Goal: a minimum direct gap of 1.092 eV for AlGa3Sb4 (Pmm2), within 0.003 eV, by choice of strain along [010] under uniaxial stress. The runs are done with mBJ in VASP. Structure relaxation was done separately, with PBEsol, before these runs. The calculations can be set up for the following settings and no others: -0.75, 0, +0.75 and +1.5 %.

Starting at 0 % gives 1.085 eV.

Since the value is too low and the direction is unknown, we try +1.5 %. This gives 0.970 eV.

The result moved away from the target, so we switch to -0.75 % on the other side and get 1.092 eV.

The deviation from the target of 1.092 eV is within the tolerance, so no further runs are needed.